The search covers 11 crystals that contain bismuth and seeks a mean nearest-neighbour distance of 3.20 Å, within 0.05 Å. Each step is one SCAN calculation in VASP 6.6.1.

The table lists the known mean atomic mass of each candidate.

| candidate | structure | mean atomic mass (u) |
|---|---|---|
| In4BiSbP2 | Pmm2 | 106.50 |
| Cs2AgBiBr6 | Fm-3m | 106.21 |
| Mg2BiSb3O12 | Cmm2 | 45.27 |
| Bi2SeO2 | I4/mmm | 105.79 |
| RbBiO2 | R-3m | 81.61 |
| InBiTe2 | R-3m | 144.75 |
| B2BiAs | P-4m2 | 76.38 |
| RbBiSe2 | R-3m | 113.10 |
| RbBiS2 | R-3m | 89.64 |
| TiPbBi2O6 | Pmm2 | 76.90 |
| GaTlBi2 | P4/mmm | 173.02 |

Guide: among crystals that contain bismuth, earlier results link a higher mean atomic mass with a larger mean nearest-neighbour distance in most cases.

The search starts with GaTlBi2, which gives 3.34 Å. The result is above the target. A lower mean atomic mass is needed, so RbBiSe2 (113.10 u) comes next and gives 3.09 Å. Linear estimate from the last two results: mean atomic mass about 139.46 u. The nearest remaining candidate, InBiTe2 at 144.75 u, gives 3.20 Å. That is the crystal we were looking for, found after three runs.